Finding the thickness of a film with (110) faces that gives PbSe (rock salt) a chosen surface energy

Calculations with PBE, run in GPAW, can tell us at which thickness of a film with (110) faces the surface energy of PbSe (rock salt) comes to 0.37 J/m², within a tolerance of 0.01 J/m². Only the following settings can be computed: 6.6, 11, 15.4 and 19.8 Å.

At 19.8 Å, the starting point, the result is 0.35 J/m².
The first run already used a setting at one end of the available range, and its result came out too low. That leaves only settings on one side to try, so the next run uses 11 Å. It gives 0.41 J/m².
With the target caught between 11 Å and 19.8 Å, a run at 15.4 Å comes next. The result is 0.37 J/m².
That result lies within the tolerance, and the search ends here, after three runs.